At which strain along [100] under uniaxial stress does the transverse strain of CoNi3O4 (P2/m) reach −0.35 %, within 0.04 %? Calculations with rigid-ion Morse in LAMMPS 22 Jul 2025 answer this. For this question the available settings are -1.5, -0.75, +0.75 and +1.5 %. No other values can be computed.

At −1.5 %, the first run yields 0.39 %.

Here the value is too high, and a crystal that is stretched in one direction usually shrinks across it. This points to −0.75 % as the next setting, which yields 0.19 %.

A straight line through the last two runs reaches the target at about +1.27 %. The nearest available setting is +1.5 %, which gives −0.36 %.

This is within the tolerance of the target, so the search ends after three runs.